Question: at which biaxial strain in the (0001) plane does the density of SiO2 (P3_221) reach 2.64 g/cm³, within 0.01 g/cm³? We answer this with revPBE calculations in SIESTA. Only the settings -3, -2, -1 and 0 % are available for runs.

The search begins at -1 %, with a result of 2.54 g/cm³.
The search stands at a value that is too low. It is known that stretching a crystal usually lowers its density. Following that, the next setting is -2 %. It gives 2.58 g/cm³.
Drawing a straight line through the last two results gives about -3.5 %. The next run is at -3 %, the nearest option. The result is 2.63 g/cm³.
That is within the tolerance of the target. The search ends here.